Here we search for the biaxial strain in the (100) plane at which the strain normal to the plane of In8Sb3As2P3 (Pm) equals -1.9 % to within 0.2 %, using PBEsol in VASP 6.6.1. The settings we can compute are limited to -3, -1.5, +1.5 and +3 %.

To begin with, we calculate at +1.5 % and get -1.1 %. The value so far is too high. Since a crystal that is stretched in a plane usually gets thinner across it, the next setting to try is +3 %, which gave -2.0 %. That falls within the tolerance, which finishes the search after two runs.